The question is which of 10 crystals that contain manganese reaches a formation energy of −0.36 eV/atom, with a tolerance of 0.05 eV/atom. PBEsol calculations in VASP test one candidate at a time.

The known mean atomic masses of the candidates are listed below.

| candidate | mean atomic mass (u) |
|---|---|
| MnNiSb (half-Heusler) | 78.5 |
| MnO2 (rutile) | 29.0 |
| MnCo2Pt (Pmmm) | 92.0 |
| MnFeNi5Pd (Pmm2) | 63.8 |
| Na6MnO4 (P6_3mc) | 23.4 |
| Ti2MnAl2FePd2 (P-4m2) | 59.2 |
| MnFeSeS (R3m) | 55.5 |
| KMnCoAs2 (I-4m2) | 60.6 |
| Ca2HfMnBi4 (P-4m2) | 143.7 |
| MnFePt6 (P4/mmm) | 160.2 |

Earlier results for crystals that contain manganese show that those with a higher mean atomic mass mostly have a higher formation energy, and this guides the choice. The first calculation, for MnO2, gives −1.74 eV/atom. The result is too low. Next is Ca2HfMnBi4, whose mean atomic mass is higher at 143.7 u, and it gives −0.35 eV/atom. Its result matches the target of −0.36 eV/atom within the tolerance, and the search stops after two runs.